Aim of these runs: find the biaxial strain in the (001) plane at which the density of VGaS4 (Cmcm) comes to 3.444 g/cm³ within 0.008 g/cm³. Method: PBEsol, program: Quantum ESPRESSO. The settings available to me are -1.6, -0.8, 0, +0.8 and +1.6 %, and no others.

The first setting I try is +1.6 %. Result: 3.323 g/cm³.

The value so far is too low. Since stretching a crystal usually lowers its density, I moved to 0 %, which gives 3.407 g/cm³.

The linear estimate from the last two runs is about -0.70 %. Nearest setting available: -0.8 %. Result: 3.449 g/cm³.

That is within the tolerance, so I stop here after three runs.